Searching crystals of four elements for a target Debye temperature

Using PBEsol in the unnamed plane-wave code, we go through 11 crystals of four elements one by one, looking for a Debye temperature of 610.46 K within 20.00 K. Earlier calculations give the mean nearest-neighbour distance of each candidate, listed below.

| candidate | mean nearest-neighbour distance (Å) |
|---|---|
| Al4NiPt2Ru (Pmmm) | 2.56 |
| Zn2In2Se3S (P4/mmm) | 2.74 |
| MgZnCd2Se4 (I-4) | 2.51 |
| ScAlInN3 (P-3m1) | 2.17 |
| TlCd2AgSe4 (I-42m) | 2.62 |
| ZnAg2SnS4 (I-42m) | 2.39 |
| Cs3KI2Cl2 (I4/mmm) | 3.48 |
| TaWSi2Ge2 (P4mm) | 2.66 |
| Mg2VGaP4 (I-4) | 2.34 |
| CdHgSeS (Pmm2) | 2.56 |
| Al5GaAs3P3 (Cm) | 2.39 |

Among crystals of four elements, a larger mean nearest-neighbour distance has mostly gone with a lower Debye temperature in earlier results. We use that to guide the choice.

To start, we calculate ZnAg2SnS4 and get 233.69 K. Below the target. ScAlInN3 has a smaller mean nearest-neighbour distance, 2.17 Å, and gives 713.74 K. From a straight line through the last two results, the target lies at a mean nearest-neighbour distance of about 2.22 Å. The best match left is Mg2VGaP4, with 2.34 Å, and it gives 280.27 K. The search stops here without a match. Going by the results so far and the rule that guided the search, the crystal we are after should have a mean nearest-neighbour distance between 2.17 Å and 2.34 Å, but none of the candidates not yet tried falls in that range. The closest result came from ScAlInN3, at 713.74 K. This took three runs in total.